The task is to find which of 13 crystals that contain nickel has a volume per atom of 12.3 Å³, within 0.4 Å³. The volume per atom is calculated for one candidate at a time with PBE in VASP. The table below gives the known mean atomic mass of every candidate.

| candidate | mean atomic mass (u) |
|---|---|
| PrNi5Sn (P6_3/mmc) | 79.0 |
| FeCoNiRe (Pmmm) | 89.9 |
| CoNi2Cu4Pt (P4mm) | 78.2 |
| TbNi4C4 (P4_2/nmc) | 49.1 |
| Ni7Au (P4/mmm) | 76.0 |
| In2Ni3Sn2 (C2/m) | 91.9 |
| Ni2PtSn (Heusler) | 107.8 |
| LaNi9Ge4 (I4/mcm) | 68.4 |
| LiNi6Si4 (R-3m) | 42.9 |
| FeNiB (Cm) | 41.8 |
| CoNiMo (I4mm) | 71.2 |
| Ta2Ni (I4/mcm) | 140.2 |
| Na3NiSb2 (Ibam) | 61.9 |

Within crystals that contain nickel, earlier results associate a higher mean atomic mass mostly with a larger volume per atom, which guides the choice.

Starting with Ni7Au, the calculated volume per atom is 11.8 Å³. As the result lies below the target, PrNi5Sn is chosen next for its higher mean atomic mass of 79.0 u. It yields 14.8 Å³. This is above the target, so a crystal with a lower mean atomic mass is taken next: CoNi2Cu4Pt, with a mean atomic mass of 78.2 u. It gives 12.0 Å³. The target of 12.3 Å³ is met by CoNi2Cu4Pt, which gives 12.0 Å³.